# Tuning the Young's modulus of LiCdAs (half-Heusler) by varying the share of Cd replaced by Zn

This search looked for the share of Cd replaced by Zn that gave LiCdAs (half-Heusler) a Young's modulus of 73.35 GPa, within 1.00 GPa. The Young's modulus was calculated with PBE, using GPAW. Calculations could be done only for the settings 25, 50, 75 and 100 %, and no values between or beyond these were available.

A first run was made at 100 %. It gave 96.95 GPa. The value from the first run was too high, and that run had been made at one end of the range of settings. This left only settings on one side, and of these 75 % was run next, giving 89.68 GPa. A linear estimate based on the last two runs gave about 19 %. The run at the nearest available setting, 25 %, gave 73.52 GPa. This was within the tolerance of the target, so the search ended.